The task is to find, among 13 crystals of space group I-4, a crystal with a band gap of 7.6 eV to within 0.2 eV. Each candidate is calculated in turn with AM05 in Quantum ESPRESSO. The crystal structures used here had been relaxed beforehand with a different method, PBEsol.

The candidates and their known mean atomic mass are listed below.

| candidate | mean atomic mass (u) |
|---|---|
| BPO4 | 17.6 |
| In2CdSe4 | 94.0 |
| GaPO4 | 27.4 |
| ZrHfTiSiO8 | 39.5 |
| Mg2HfSiAs4 | 69.4 |
| ZrSi2GeO8 | 29.0 |
| Ga2AgAuS4 | 71.6 |
| Zr2SiGeO8 | 34.3 |
| ZrHfTiSiS8 | 50.2 |
| ZrHfTiSiSe8 | 81.5 |
| ZrSiGeSnO8 | 36.6 |
| Mg2SiSnN4 | 31.4 |
| NaAl2AgSe4 | 62.6 |

For crystals of space group I-4, earlier results indicate that the band gap is mostly smaller where the mean atomic mass is higher, and the search made use of this.

1. Starting with Zr2SiGeO8, the calculated band gap is 4.1 eV.
2. The result is below the target, so BPO4, with a lower mean atomic mass of 17.6 u, is calculated next and gives 7.5 eV.

This crystal therefore meets the target of 7.6 eV, which completes the search after two runs.